Calculations with GPAW at the HSE06@PBE level are applied to 13 films that contain lanthanum, one at a time, to find a crystal whose ionisation energy is 4.621 eV within 0.100 eV. Before these calculations, all structures were relaxed using PBEsol. The band gap of each candidate is known from earlier calculations and is listed in the following table.

| candidate | crystal structure | film | band gap (eV) |
|---|---|---|---|
| BaLa2HfO6(001) | – | 9 Å, La at the surface | 4.201 |
| SrLaGaO4(100) | I4mm | 9.6 Å | 4.097 |
| NaLaO2(001) | I4_1/amd | 8.5 Å | 3.302 |
| Ba2LaTaO6(010) | C2/m | 6.1 Å | 3.696 |
| LaBiSe2O(101) | P4/nmm | 7.9 Å | 0.830 |
| La2O3(0001) | P-3m1 | 6.0 Å | 5.433 |
| La2SO2(11-20) | P-3m1 | 8.0 Å | 3.769 |
| BaLaHfBiO6(001) | – | 9 Å, Bi at the surface | 4.209 |
| LaYS3(11-20) | P3m1 | 9.0 Å | 3.353 |
| LaTaO4(100) | I-4m2 | 4.0 Å | 5.783 |
| LaAgF4(11-20) | R-3m | 8.3 Å | 4.594 |
| LaAlH6(11-20) | R-3m | 12.9 Å | 3.269 |
| LaNbSi2O8(100) | I-4m2 | 6.9 Å | 4.536 |

Earlier results for films that contain lanthanum point to a common trend: where the band gap is larger, the ionisation energy is mostly higher as well. This relation guided the choice of candidates.

LaAgF4(11-20) is taken as the first candidate and yields 6.954 eV.

As the result exceeds the target, the search turns to a crystal with a smaller band gap, namely NaLaO2(001) (3.302 eV), and obtains 4.355 eV.

A straight line through the last two points indicates a band gap of about 3.434 eV, and LaYS3(11-20), whose band gap of 3.353 eV is the nearest among the rest, returns 5.447 eV.

After three runs, the search ends without a match. Both the accumulated results and the selection rule point to a band gap between 3.302 eV and 3.353 eV for the sought crystal, but no remaining candidate lies in this range, and the nearest result, 4.355 eV, belongs to NaLaO2(001).